### Identification of a crystal with a specified ionisation energy among sheets that contain bismuth

One of 9 sheets that contain bismuth with an ionisation energy of 6.597 eV, within a tolerance of 0.030 eV, is sought. The candidates are calculated in turn with optB86b-vdW, using VASP 6.6.1. The structures used here had previously been relaxed with PBE+D3(BJ).

From earlier calculations, the band gap is known for each of the candidates. The table below gives these values.

```
candidate           form  band gap (eV)
BiSbSe3     single layer            0.7
Bi2Te3      single layer            1.1
BiSbTeSe2   single layer            0.9
BiSbTe2Se       2 layers            0.4
BiAsTe2Se   single layer            0.7
Bi4Te2Se3S      2 layers            0.4
BiI3        single layer            2.5
BiSbTe3         2 layers            0.4
Bi2S2O          2 layers            0.6
```

Earlier results for sheets that contain bismuth show that those with a larger band gap mostly have a higher ionisation energy. This is used to guide the choice of candidates. The first candidate is BiAsTe2Se, for which an ionisation energy of 5.294 eV is obtained. To raise the result, a crystal with a larger band gap is required, and BiI3, with 2.5 eV, is selected. It gives 6.581 eV. This crystal is therefore the one that was sought, and the search ends.